At which pressure does the mean nearest-neighbour distance of Cs2PbSe3 (C2/m) come to 2.826 Å, within 0.005 Å? We answer this with WC calculations in SIESTA. Only the following settings can be computed: 0, 1.5, 3 and 6 GPa.

We start at 0 GPa. The result is 2.924 Å. The value so far is too high. We know that pressure usually brings the atoms closer together. The next setting is therefore 1.5 GPa. It gives 2.900 Å. A linear estimate puts the target at about 6.1 GPa. The closest setting we can use is 6 GPa. This yields 2.824 Å. That lies within the tolerance. The search took three runs.

The runs are summarized in the following table. They appear in the order in which they were carried out.

| pressure (GPa) | mean nearest-neighbour distance (Å) |
|---|---|
| 0 | 2.924 |
| 1.5 | 2.900 |
| 6 | 2.824 |